# A target band gap among crystals of four elements

The task is to find a crystal with a band gap of 4.489 eV, within 0.100 eV, among 10 crystals of four elements. Each candidate is calculated separately with optB88-vdW in VASP. A separate relaxation with r2SCAN supplied the crystal structures. The table below lists the mean atomic masses of the candidates, which are already known.

```
candidate,structure,mean atomic mass (u)
Na2GaInS4,I-4,44.85
MgSc2GeO6,P2_1/c,28.28
HfSi3Ge2N8,Cc,37.15
LaScGa2O6,I-42m,41.93
KLaSn2O6,I-42m,51.14
Cd5TeSeS3,R3m,86.48
BaCaHf2O6,P4/mmm,63.04
ZrHf2SnS8,I-42m,68.62
K2SeOF4,Cmcm,31.14
BaSrHf2O6,P4/mmm,67.79
```

Among crystals of four elements, a higher mean atomic mass has in earlier results mostly gone together with a smaller band gap. The search draws on this tendency. We begin with BaCaHf2O6, which gives 3.719 eV. Since the value is too low, the next candidate should have a lower mean atomic mass. For Na2GaInS4 (44.85 u), the result is 2.232 eV. For Na2GaInS4, the value moved the wrong way. So the mean atomic mass does not decide the matter alone. The search proceeds. Since the value is too low, the next candidate should have a lower mean atomic mass. For MgSc2GeO6 (28.28 u), the result is 4.433 eV. The tolerance is satisfied. The search ends with this crystal.